We want a crystal with a density of 9.009 g/cm³, to within 0.400 g/cm³, from a list of 12 crystals of two elements. The calculations, with optB86b-vdW in VASP, go one candidate at a time.

The following table shows the mean atomic mass of each candidate, a property available before the search begins.

| candidate | structure | mean atomic mass (u) |
|---|---|---|
| ZnTe | rock salt | 96.5 |
| TiNb | Cmmm | 70.4 |
| TaCo3 | Cu3Au type | 89.4 |
| WO3 | P6/mmm | 58.0 |
| AlRh7 | Fm-3m | 93.4 |
| WMo | CsCl type | 139.9 |
| Al7Sn | P4/mmm | 38.4 |
| NbC | rock salt | 52.5 |
| Ge2Sn | P-3m1 | 88.0 |
| ScB2 | P6/mmm | 22.2 |
| ScSi3 | Cu3Au type | 32.3 |
| SiGe5 | Imm2 | 65.2 |

For crystals of two elements, earlier results suggest a useful rule: where the mean atomic mass is higher, the density is mostly higher too. This helps decide which candidate to try.

For Ge2Sn, tried first, the density is 5.350 g/cm³. The result is below the target. Turning to a crystal with a higher mean atomic mass, we pick WMo (139.9 u) and get 14.741 g/cm³. Joining the last two results with a straight line points to a mean atomic mass near 108.2 u. The closest remaining candidate is ZnTe, at 96.5 u, which yields 6.822 g/cm³. That is where the search ends without a match. Judging by the results so far and the rule that guided the search, the crystal we are after should have a mean atomic mass between 96.5 u and 139.9 u, yet none of the candidates not yet tried falls in that range. The closest result, 6.822 g/cm³, came from ZnTe.